The task is to find, among 14 crystals that contain germanium, a crystal with a maximum atomic spin moment of 3.85 μB, give or take 0.20 μB. Calculations with PBE+U, carried out in VASP 6.6.1, are made for one candidate after another. Before the search begins, it helps to recall the volume per atom of each candidate, which earlier calculations have already provided. These values are given in the following table.

```
candidate	structure	volume per atom (Å³)
Na2VGe3O9	P6_3/m	13.68
Rb2Fe3Ge5O14	P-1	14.35
Sr2VGe2O8	P4bm	15.36
Gd2Pd2Ge	Fdd2	21.42
K4CoGe2O7	P-1	18.96
Gd4Co7Ge6	Im-3m	16.23
EuRhGe	P2_13	23.87
EuGeS3	P-1	26.53
Eu2Co4Si3Ge	P4mm	16.27
BaEu2Rh4Ge16	I4/mmm	20.83
Gd5Ge2Sb2	Cmce	27.25
GdFe6SiGe5	Cmcm	14.06
ZnCrGeO4	Pnma	12.15
V2GeO5	Cmc2_1	11.26
```

Earlier results for crystals that contain germanium show that those with a larger volume per atom mostly have a larger maximum atomic spin moment as well. This trend guides the choice of which candidate to try next.

Taking Gd2Pd2Ge first, we obtain 7.02 μB. Being above the target, the result points toward a smaller volume per atom, so we calculate Rb2Fe3Ge5O14 (14.35 Å³) and find 3.74 μB. Because this result meets the target of 3.85 μB within the tolerance, this crystal is the one the search was after.